Calculations with PBEsol in VASP are used to determine the strain along [001] under uniaxial stress at which CoNi3Si8 (Pmmm) attains a volume per atom of 12.92 Å³, to within 0.01 Å³. At our disposal are runs at the settings 0, +1.2, +2.4 and +3.6 % and at no others, and it is within this set that the answer has to be found.

A first calculation at 0 % yields 12.80 Å³. It is known that stretching a crystal usually gives it more volume. With the current value too low, this fixes the side on which the search must continue, and the run with +1.2 % returned 12.86 Å³. The last two runs, joined by a straight line, suggest that the target is reached at about +2.4 %. We therefore take +2.4 %, the nearest setting, and obtain 12.92 Å³. The result falls within the tolerance of the target, and the search is complete after three runs.